## Searching films that contain thorium for a target surface energy

We look for a crystal among 15 films that contain thorium whose surface energy is 1.39 J/m², to within 0.06 J/m². Each candidate is calculated separately with r2SCAN, using the unnamed code.

The following table gives, for each candidate, the mean nearest-neighbour distance as found in earlier calculations.

```
candidate       crystal structure    film  mean nearest-neighbour distance (Å)
ThBi2(100)                 P4/nmm  11.3 Å                               3.2101
ThBiSe(001)                P4/nmm   8.7 Å                               3.1717
ThRh2Si2(100)              I4/mmm   6.1 Å                               2.5038
ThS(110)                rock salt   6.0 Å                               2.8008
ThOs2Si2(100)              I4/mmm   8.4 Å                               2.5056
ThTl3(111)             Cu3Au type   5.5 Å                               3.1173
Th3Y(111)              Cu3Au type   5.7 Å                               3.4034
ThNi(100)                    Pnma  20.8 Å                               2.7659
Th2Ag(101)                 I4/mcm   9.1 Å                               3.0824
ThAlRh(10-10)               P-62m  18.4 Å                               2.7516
ThLuAl6(11-20)              P-6m2  15.7 Å                               2.7996
ThGe2(110)               I4_1/amd   5.7 Å                               2.6572
ThRu2B2(001)                 Fddd   5.0 Å                               2.1629
Th2Al(101)                 I4/mcm   6.7 Å                               3.0484
ThSb2(100)                 P4/nmm   4.4 Å                               3.0173
```

Previous results for films that contain thorium suggest a rule we can use here: a larger mean nearest-neighbour distance mostly comes with a lower surface energy. We pick candidates accordingly.

We start with ThRh2Si2(100) and obtain a surface energy of 1.99 J/m².

The result is above the target. We therefore choose a candidate with a larger mean nearest-neighbour distance, namely ThS(110) (2.8008 Å), and obtain 1.28 J/m².

Linear estimate from the last two points: a mean nearest-neighbour distance of about 2.7548 Å. The closest remaining candidate is ThAlRh(10-10), at 2.7516 Å, and it yields 1.54 J/m².

We are above the target and go to a larger mean nearest-neighbour distance: the calculation for ThLuAl6(11-20), with a mean nearest-neighbour distance of 2.7996 Å, yields 1.39 J/m².

Hence this crystal is the one we set out to find, and the search ends.